Finding the biaxial strain in the (001) plane that gives TiO2 (P4_2/mnm) the volume per atom we want

For TiO2 (P4_2/mnm), we look for the biaxial strain in the (001) plane that brings the volume per atom to 10.484 Å³, within 0.010 Å³. Each run uses AM05 in VASP 6.6.1. We can only run calculations at -0.5, 0, +0.5 and +1 %, so those are the settings we have to work with.

At 0 %, our first calculation gives 10.411 Å³. Right now we are too low. Here the physics helps: stretching a crystal usually gives it more volume. That points us to +0.5 %, which gives 10.482 Å³. We are within the tolerance now, so we can stop. In total it takes two runs.